Screening crystals that contain nitrogen for a given effective hole mass

Among 8 crystals that contain nitrogen, we look for one whose effective hole mass is 0.10 mₑ, to within 0.02 mₑ. Each candidate is calculated separately with LDA, using GPAW 26.7.0. The crystal structures were not relaxed with the same method. That step had already been done with PBE+D3(BJ). The table below summarizes the band gap of each candidate, taken from earlier calculations.

```
candidate  structure  band gap (eV)
B2PN           P-6m2            0.3
GaB3P2N2        Pmm2            0.5
AlGaBN3       P6_3mc            1.7
B2PN            Pmm2            0.4
ZrTiN2Cl2       P2/m            0.9
LiYNCl           R3m            3.4
AlB3P2N2        Pmm2            0.5
AlGaB2N4       P-6m2            2.1
```

Among crystals that contain nitrogen, a larger band gap has mostly gone together with a larger effective hole mass in earlier results. This helps us decide which candidate to try next.

1. Our starting candidate is LiYNCl. Its effective hole mass turns out to be 1.74 mₑ.
2. This is too high, so we turn to a crystal with a smaller band gap: B2PN (Pmm2), whose band gap is 0.4 eV. It gives 0.52 mₑ.
3. Since the value is too high, the next candidate should have a smaller band gap. We take B2PN (P-6m2), with 0.3 eV, which gives 0.10 mₑ.

The result lies within the tolerance, which makes this the crystal sought. No further candidates need to be checked.